## Finding the strain along [100] under uniaxial stress that gives SiPb2 (Imm2) the wanted transverse strain

Goal: find the strain along [100] under uniaxial stress that brings the transverse strain of SiPb2 (Imm2) to 0.418 % within 0.060 %, using LDA calculations in SIESTA. I can run the calculation at -1.5, -0.75, +0.75 and +1.5 % and at no other setting.

My first setting was -1.5 %, which gives 0.574 %.

The value so far is too high. Since a crystal that is stretched in one direction usually shrinks across it, I moved to -0.75 %, which gave 0.277 %.

No setting meets the target. The target of 0.418 % lies between the results for -1.5 % and -0.75 %, which are neighbours, but neither is within tolerance. The closest is -0.75 % with 0.277 %. A straight line between the two results reaches 0.418 % at about -1.11 %.